At which biaxial strain in the (0001) plane does the density of ZrHf (WC type) reach 9.40 g/cm³, within 0.02 g/cm³? Calculations with r2SCAN in VASP are used to answer this question. Within this study, a crystal can be computed at 0, +1, +2 and +3 % only.

The search begins at 0 %, where the result is 9.80 g/cm³.

It is well established that stretching a crystal usually lowers its density. As the current result was too high, the setting +2 % was the sensible next choice, and it returned 9.53 g/cm³.

The two latest results, joined by a straight line, suggest about +3.0 %. At +3 %, the closest available value, the calculation gives 9.41 g/cm³.

That is close enough to the target of 9.40 g/cm³, so the search stops after three runs.